Matching a prescribed elastic constant C13 within crystals that contain scandium

Among 15 crystals that contain scandium, one with an elastic constant C13 of 39.8 GPa within 4.0 GPa is sought. Candidates are calculated one after another using PET-OMAD-S in UPET.

Each candidate's volume per atom has been determined in earlier calculations. The values are as follows.

\begin{tabular}{lrr}
\hline
candidate & structure & volume per atom (Å³) \\
\hline
CsLuScAsC & P4mm & 29.9 \\
Sc5GaP6 & P4/mmm & 18.0 \\
Sc2AlInN4 & P4/mmm & 11.0 \\
Sc8AlInN10 & R-3m & 11.0 \\
ScTi6Mo & P-6m2 & 17.0 \\
ScVNO & R3m & 9.7 \\
ScAlO3 & R3c & 9.8 \\
Sc6GaN7 & R-3m & 10.9 \\
Y2ScInN4 & R3m & 13.0 \\
YSc3P4 & R-3m & 19.0 \\
CaSc2Sn2 & P4mm & 33.6 \\
Y2Sc2InN5 & R3m & 12.7 \\
YSc4N5 & I4/mmm & 11.8 \\
Sc4In3N7 & R3m & 11.7 \\
La2Sc2SiPb & I4mm & 26.6 \\
\hline
\end{tabular}

Earlier calculations on crystals that contain scandium indicate that volume per atom and elastic constant C13 mostly move in opposite directions: a larger volume per atom usually accompanies a lower elastic constant C13. The candidates are chosen accordingly.

For the first candidate, Sc4In3N7, the calculation gives 96.1 GPa. This is too high, so a crystal with a larger volume per atom is taken next: La2Sc2SiPb, whose volume per atom is 26.6 Å³. It gives 37.7 GPa. This crystal is therefore the one sought, and the search ends.